Using PBE+D3(BJ) in the unnamed code, we compute the density of 13 crystals that contain phosphorus one by one until a candidate reaches 2.74 g/cm³ within 0.20 g/cm³. The table below lists the mean atomic mass, which we know in advance for all candidates.

\begin{tabular}{lrr}
\hline
candidate & structure & mean atomic mass (u) \\
\hline
PN & rock salt & 22.49 \\
BP & zinc blende & 20.89 \\
AlP8 & Pmm2 & 30.53 \\
NbP & I4\_1md & 61.94 \\
InP & zinc blende & 72.90 \\
CdSiP2 & I-42d & 50.61 \\
AlP & zinc blende & 28.98 \\
PCS4 & F-43m & 28.54 \\
InP & rock salt & 72.90 \\
Re2P3 & P-3m1 & 93.07 \\
NaP2 & P-1 & 28.31 \\
P2Se2O & P6/mmm & 47.18 \\
PN & CsCl type & 22.49 \\
\hline
\end{tabular}

In earlier results for crystals that contain phosphorus, crystals with a higher mean atomic mass mostly show a higher density. The search relies on this trend.

For CdSiP2, the first candidate, the calculation gives 4.02 g/cm³. The result lies above the target, which points to AlP8 with its lower mean atomic mass of 30.53 u. It yields 2.86 g/cm³. With this result inside the tolerance, the search identifies this crystal and concludes after two runs.